### Finding the biaxial strain in the (001) plane that gives TaVO5 (Pmc2_1) a chosen band gap

The aim is a band gap of 1.82 eV for TaVO5 (Pmc2_1), within 0.02 eV, and the setting to vary is the biaxial strain in the (001) plane. Each run is an LAK calculation in VASP. The geometries used here come from an earlier relaxation with PBEsol, which is a different method. Keep in mind that the only settings I am able to compute are 0, +1.5, +3 and +4.5 %.

My first calculation is at +4.5 %. It gives 1.78 eV.

Since the first run sat at the edge of the range and fell short, I can only move in one direction. I take +3 % and obtain 1.88 eV.

I cannot reach 1.82 eV with the settings available. The neighbours +3 % and +4.5 % bracket it without either being within the tolerance. My best choice is +4.5 %, with 1.78 eV, and a straight line between the two results suggests about +3.9 %.